# Crystals of space group P1 and their bulk moduli: finding a match

We have 15 crystals of space group P1 and want one whose bulk modulus is 92.0 GPa, plus or minus 5.0 GPa. One candidate at a time, we calculate it with SevenNet-0 in SevenNet 0.13.0. The table below lists the volume per atom for every candidate, taken from earlier calculations.

| candidate | volume per atom (Å³) |
|---|---|
| Ge3Se5O | 26.723 |
| BaSr3In4O10 | 16.559 |
| Ba3SrIn4O10 | 17.348 |
| SrCa3In2Pd4 | 24.297 |
| Li4Mg2Sn2SeS7 | 23.323 |
| AlGa3Te2Se2S2 | 28.657 |
| Y2TaNbO8 | 12.368 |
| Mg4SiGeSn2N8 | 12.879 |
| Al2In4SbAs4P | 27.866 |
| AlGaInSb3 | 28.032 |
| Li3AlGa2SO5 | 10.145 |
| ScAlGa6O12 | 11.076 |
| MgZn2CdO4 | 14.060 |
| Al3GaTe2Se2S2 | 28.476 |
| Al3GaIn2N6 | 12.352 |

Among crystals of space group P1, a larger volume per atom has mostly gone with a lower bulk modulus in earlier results, so we can use the volume per atom as a guide.

1. We start with Li3AlGa2SO5, and its bulk modulus comes out at 108.4 GPa.
2. Too high. We go to a larger volume per atom and take Y2TaNbO8, whose volume per atom is 12.368 Å³. That gives 150.9 GPa.
3. The rule of thumb doesn't hold for Y2TaNbO8: the result got further from the target, so other things matter besides the volume per atom. Since that's too high, we look for a larger volume per atom. For Li4Mg2Sn2SeS7 the volume per atom is 23.323 Å³, and the result is 32.4 GPa.
4. A straight line through the last two results puts the target at a volume per atom of about 17.813 Å³. Of the crystals left, Ba3SrIn4O10 comes nearest with 17.348 Å³, and it gives 92.7 GPa.

That is within the tolerance, so this crystal is the one we were looking for, found after four runs.